Mean nearest-neighbour distance among crystals that contain germanium

The question: which of 10 crystals that contain germanium has a mean nearest-neighbour distance of 2.7867 Å, within 0.0300 Å? The mean nearest-neighbour distance is calculated with SevenNet-l3i5 in SevenNet 0.13.0, for one candidate at a time.

We start from the mean atomic mass, which is known for all candidates:

```
candidate                mean atomic mass (u)
Si7Ge4SnC4 (P3m1)                          41
Zn4Si3GeAs8 (C2)                           64
TiSi2GeN4O2 (P1)                           26
ZrSiGeS6 (P2)                              43
GeSn4S5 (I4/mmm)                           71
MgZn3GeO6 (R3m)                            35
ZrSiGe2O8 (Pmmm)                           33
SiGe3O8 (P3m1)                             31
V2CoNiSiGe (I2_12_12_1)                    53
Co4Si3Ge (P2_1)                            49
```

We use a rule from earlier results for crystals that contain germanium. A higher mean atomic mass usually comes with a larger mean nearest-neighbour distance. This guides the choice.

The first candidate is TiSi2GeN4O2. Its mean nearest-neighbour distance comes out at 1.7109 Å.

That is too low. So we pick a crystal with a higher mean atomic mass: GeSn4S5, whose mean atomic mass is 71 u. It gives 2.7943 Å.

This crystal meets the target of 2.7867 Å. The search is complete.